The minimum direct gap of GaHgCl4 (P-1) depends on the pressure. We look for the pressure at which it equals 4.31 eV, within 0.01 eV. All runs use B3PW91 in VASP. The crystal structures were relaxed beforehand with HSE06+D3. The allowed settings are 0, 1, 2 and 4 GPa, and no others.

At 0 GPa, the calculation gives 4.45 eV. The first setting lies at the end of the range. Its value is too high. So the search continues on the one side that is left, with 2 GPa. This gives 4.31 eV. That is close enough to 4.31 eV. No further run is needed.